Which of 11 crystals of two elements has a c-axis Drude plasma energy of 3.484 eV, within 0.100 eV? The c-axis Drude plasma energy is calculated for one candidate at a time with r2SCAN in the unnamed plane-wave code.

From earlier calculations, the Fermi velocity of every candidate is already known, as listed below.

| candidate | structure | mean Fermi velocity (×10⁵ m/s) |
|---|---|---|
| ScCu3 | I4/mmm | 5.42 |
| MgPd3 | I4/mmm | 3.12 |
| TiAl | WC type | 3.14 |
| ZrP2 | P6/mmm | 7.76 |
| Nb2V | I4/mmm | 3.98 |
| Y2B | R-3m | 1.80 |
| NbC | WC type | 3.73 |
| Pd2Mo | I4/mmm | 2.11 |
| Pt3Mo | I4/mmm | 4.54 |
| LiHf2 | I4/mmm | 4.09 |
| YSi2 | I4/mmm | 8.41 |

Among crystals of two elements, a higher Fermi velocity has mostly gone with a higher c-axis Drude plasma energy in earlier results, and the search uses this as a guide.

A first calculation, for NbC, yields a c-axis Drude plasma energy of 4.899 eV.

Since the result is too high, the next candidate has a lower Fermi velocity. Y2B, with 1.80 ×10⁵ m/s, gives 2.410 eV.

Linear estimate from the last two results: a Fermi velocity of about 2.63 ×10⁵ m/s. Nearest among those left is MgPd3 with 3.12 ×10⁵ m/s. Its result is 3.816 eV.

The next candidate, Pd2Mo, has a lower Fermi velocity (2.11 ×10⁵ m/s), as the last result was too high. It gives 3.431 eV.

The target of 3.484 eV is met within the tolerance by this crystal, and no further candidates are needed.